How the biaxial strain in the (100) plane can be chosen to give Mg2SiSnAs4 (I-4) a required in-plane stress

In this example we ask at which biaxial strain in the (100) plane the in-plane stress of Mg2SiSnAs4 (I-4) reaches 1.38 GPa, within 0.10 GPa. We answer the question with calculations using PBEsol in VASP 6.6.1. Only the settings -2, -1, +1 and +2 % are available for the calculations.

A first calculation is made at -1 %. The result is -0.74 GPa. Our result is too low, and we use what is known to decide the next step. As more stretching needs more tensile stress, the appropriate setting is +1 %. With it we obtain 0.70 GPa. Assuming a straight line through the two most recent points, we expect the target at about +1.9 %. The run at +2 %, the nearest available setting, gives 1.36 GPa. The value agrees with the target of 1.38 GPa within the tolerance, which concludes the search after three runs.